### Screening crystals that contain zinc for a chosen effective electron mass

I looked among 11 crystals that contain zinc for an effective electron mass of 0.042 mₑ, within 0.004 mₑ. The effective electron mass was calculated for one candidate after another, with PW91 in GPAW. The structures used here were relaxed beforehand with r2SCAN. The table below lists the band gap of each candidate, taken from earlier calculations.

<table>
<tr><th>candidate</th><th>structure</th><th>band gap (eV)</th></tr>
<tr><td>Mg2Zn2Cd4Te5Se3</td><td>Pm</td><td>0.717</td></tr>
<tr><td>MgZn3Cd4Te5Se3</td><td>Pm</td><td>0.676</td></tr>
<tr><td>Zn4Cd4Te5Se3</td><td>Pm</td><td>0.576</td></tr>
<tr><td>Zn4TeSeS2</td><td>Cm</td><td>0.912</td></tr>
<tr><td>MgZnCd4S6</td><td>P3m1</td><td>1.366</td></tr>
<tr><td>Zn2SeS</td><td>P3m1</td><td>1.423</td></tr>
<tr><td>Zn2TeSe</td><td>P3m1</td><td>0.523</td></tr>
<tr><td>Mg3ZnCd4Te5Se3</td><td>Pm</td><td>0.911</td></tr>
<tr><td>Zn2Cd2HgTe5</td><td>Cm</td><td>0.435</td></tr>
<tr><td>MgZnSi2As4</td><td>I-4</td><td>1.130</td></tr>
<tr><td>ZnSiN2</td><td>P3m1</td><td>0.753</td></tr>
</table>

Among crystals that contain zinc, earlier results show that those with a larger band gap mostly have a larger effective electron mass. I used this to guide the choice.

1. A first run for Mg3ZnCd4Te5Se3 gives 0.105 mₑ.
2. Since the result is too high, the next candidate has a smaller band gap. I chose Zn2TeSe (0.523 eV), which gives 0.085 mₑ.
3. That is too high, so I turned next to a crystal with a smaller band gap: Zn2Cd2HgTe5, whose band gap is 0.435 eV. It gives 0.044 mₑ.

This crystal is the one I was looking for.